For Sr2TiSnO6 (Fm-3m) we set out to find the biaxial strain in the (001) plane at which its minimum direct gap reaches 3.005 eV, within 0.010 eV, by calculation with PBEsol in GPAW. The set of settings we were able to run comprises -2, -1, 0, +1 and +2 % and nothing else.

The search opened with a run at 0 %, which gave 3.196 eV.

Since the value was above the target and one run alone gave no indication of direction, we tried +1 % next and obtained 3.095 eV.

From a linear estimate based on the last two runs we expected the target at about +1.9 %, so we ran at +2 %, the closest setting available, and obtained 3.002 eV.

That is close enough to the target of 3.005 eV, and no further runs were needed.